At which biaxial strain in its plane does the film height of HfTiS4 (single layer) reach 2.843 Å, within 0.005 Å? We answer this with PBE calculations in GPAW. Runs can be performed at 0, +1, +2 and +3 %, but not at any intermediate setting.

The first calculation, at 0 %, yields 2.906 Å. The first run used an end setting of the range and gave a value that is too high, so only settings on one side remain. We therefore continue with +1 %, which gives 2.873 Å. Drawing a straight line through the latest two points puts the target near +1.9 %. At +2 %, the closest setting, the result is 2.841 Å. This lies within the tolerance, which completes the search.

Here is the full list of runs, in the same order as they were made.

```
strain (%),height (Å)
0,2.906
1,2.873
2,2.841
```